# Finding the share of Ni replaced by Pd at which Ni3Sb4 (C2/m) reaches a target volume per atom

Problem: for Ni3Sb4 (C2/m), which share of Ni replaced by Pd brings the volume per atom to 18.27 Å³ within 0.10 Å³? Each trial is a PBEsol calculation in VASP. We may compute the crystal at 0, 33.3, 66.7 and 100 % and at no other setting.

At 66.7 %, the first run gives 20.27 Å³. This is too high, and one run cannot show which way to go, so a second run is made at 33.3 %. It gives 19.32 Å³. Not far enough yet. The next run, further along at 0 %, gives 18.22 Å³. The result meets the target 18.27 Å³ within the tolerance, so no further run is needed. Exactly 18.27 Å³ would lie at about 1.5 %, by interpolation between the runs.